The density of ZrHfTi2Si2Ge2 (Pm) is to be brought to 7.234 g/cm³, within 0.010 g/cm³, by choice of the biaxial strain in the (100) plane. Runs at several settings are calculated with r2SCAN in GPAW. The runs are restricted to -3, -2, -1 and 0 %.

First, 0 % is tried. This gives 7.073 g/cm³.

It is known that stretching a crystal usually lowers its density. With the current value too low, the search was therefore moved to -2 %, which gave 7.231 g/cm³. The result lies close enough to the target, and no further runs are needed. In total, two runs were made.